### Determination of the pressure at which CdCu2SiSe2S2 (Fmm2) attains a target minimum direct gap

The question addressed was at which pressure the minimum direct gap of CdCu2SiSe2S2 (Fmm2) attains 1.436 eV, within 0.007 eV. It was answered by evGW0@r2SCAN calculations performed with VASP 6.6.1. Prior to these calculations, the structures were relaxed with HSE06. Runs are available at 0, 0.5, 1 and 2 GPa only.

At 0 GPa, a value of 1.395 eV was obtained in the first run. A value below the target was obtained in the first run, which used a setting at one end of the range. The search is therefore continued on the one remaining side, with 0.5 GPa. The result is 1.436 eV. The tolerance is met, and the search is concluded with two runs in total.